### Screening crystals that contain tantalum by volume per atom

This search uses PBEsol in VASP to calculate the volume per atom of 13 crystals that contain tantalum, one at a time, until one comes to 14.0 Å³ within 0.2 Å³. Each candidate's mean atomic mass is already available. Here they are.

| candidate | mean atomic mass (u) |
|---|---|
| Ta2CrCN2 (P-6m2) | 75.65 |
| TaNb2N3 (P-3m1) | 68.13 |
| Zr3Ta5Si8 (Pm) | 87.69 |
| Ta2CuRu (I4/mmm) | 131.63 |
| TiTaCN (Cm) | 63.71 |
| TaNbO3 (Cm) | 64.37 |
| ZrTa2NbSi4 (Pmmm) | 82.30 |
| TaVO4 (I4_1md) | 49.31 |
| Ta2VWSi6Ge2 (I4mm) | 75.87 |
| HfTaB4 (Pmmm) | 67.11 |
| ZrTaWMoSi8 (P2) | 64.72 |
| HfTa2Nb3C6 (Cm) | 74.26 |
| HfTa3O8 (I4/mmm) | 70.78 |

For crystals that contain tantalum, earlier data suggest the mean atomic mass and the volume per atom mostly rise together: a higher mean atomic mass usually means a larger volume per atom. This steers the search. We start with Ta2CrCN2. Its volume per atom comes out at 10.0 Å³. Below target. Next is Zr3Ta5Si8, chosen for its higher mean atomic mass (87.69 u), and it gives 15.8 Å³. Joining the last two results with a straight line suggests a mean atomic mass near 83.95 u. Among those left, ZrTa2NbSi4 is nearest with 82.30 u. It comes out at 15.9 Å³. Against the rule of thumb, ZrTa2NbSi4 took the result further from the target. Clearly mean atomic mass is not the whole story, and we continue. Since the value is too high, the next choice is Ta2VWSi6Ge2, with a lower mean atomic mass of 75.87 u. Its result is 14.1 Å³. That is a match, which ends the search after four runs.